A target band gap for Ca2GeO4 (I4/mmm) and the pressure that yields it

The band gap of Ca2GeO4 (I4/mmm) depends on the pressure. We look for the pressure that gives 3.25 eV, within 0.05 eV. For this we run PBEsol calculations in the unnamed code. Only a fixed set of settings is available. These are 0, 5, 10 and 15 GPa.

We begin with 15 GPa. This gives 4.15 eV. The first run was made at an extreme setting. Its result was too high. That leaves only the settings on one side. The next choice is 10 GPa, which gives 3.87 eV. The last two runs give a linear estimate of about -1.1 GPa. The nearest available setting is 0 GPa. There we get 3.25 eV. The result agrees with 3.25 eV within the tolerance. The search ends after three runs.